W4SeS7 (P3m1): finding the right strain along [11-20] under uniaxial stress for a target density

Task: tune the strain along [11-20] under uniaxial stress until W4SeS7 (P3m1) has a density of 7.91 g/cm³, within 0.01 g/cm³. All runs are rev-vdW-DF2 in VASP 6.6.1. The available settings are limited to -3, -2, -1 and 0 %, and the answer must be sought among these.

Run 1 at 0 % gives 7.86 g/cm³. The value so far is too low. Since stretching a crystal usually lowers its density, the next run uses -2 %, which gives 7.96 g/cm³. From a straight line through the two latest results, the target should be near -1.0 %. At -1 %, the closest option, the result is 7.91 g/cm³. That is within the tolerance, so the search stops here after three runs.